We wish to determine the biaxial strain in the (001) plane for which Zr3Ag (Cu3Au type) has a mean nearest-neighbour distance of 3.0573 Å, allowing a tolerance of 0.0020 Å. Each trial is a calculation with PBEsol, carried out in VASP. The search is restricted to the settings at which runs can be performed, namely -1.5, -1, -0.5 and 0 %.

We begin at 0 %, which yields 3.0718 Å. We know from physics that stretching a crystal usually moves its atoms apart. With the present value too high, the appropriate next setting is −1 %, and the calculation there gives 3.0411 Å. Drawing a straight line through the two most recent points, we expect the target at roughly −0.47 %. The closest setting we can use is −0.5 %. It gives 3.0565 Å. The result is within the tolerance, so the target of 3.0573 Å is met and no further runs are needed.